# Pressure and the mean nearest-neighbour distance of TiO2 (I4_1/amd)

We seek the pressure at which TiO2 (I4_1/amd) has a mean nearest-neighbour distance of 1.930 Å, within 0.001 Å. The answer comes from PBEsol calculations in VASP 6.6.1. Only the settings 0, 2, 4 and 6 GPa are available for runs.

A first run at 4 GPa gives 1.919 Å.

The current result is too low. Because pressure usually brings the atoms closer together, the search turned to 2 GPa, which gave 1.924 Å.

Drawing a straight line through the last two results gives about -0.4 GPa. The run at 0 GPa, the nearest setting, yields 1.930 Å.

This matches the target within the tolerance, so the search ends after three runs.

Each run is listed in the table below, in sequence.

\begin{tabular}{lr}
\hline
pressure (GPa) & mean nearest-neighbour distance (Å) \\
\hline
4 & 1.919 \\
2 & 1.924 \\
0 & 1.930 \\
\hline
\end{tabular}